The aim is to find the biaxial strain in the (0001) plane at which the maximum atomic spin moment of FeCo4Ni (P3m1) reaches 2.33 μB, within 0.01 μB. This is determined by calculations with PBEsol in GPAW. Results may be obtained at -0.5, 0, +0.5 and +1 %, but not at intermediate or other settings.

Starting at +0.5 %, the calculation gives 2.29 μB. The result falls short of the target, but one run does not indicate the direction of change. A second run at +1 % gives 2.33 μB. As this is within the tolerance of the target value, no further runs were made. The search required two runs.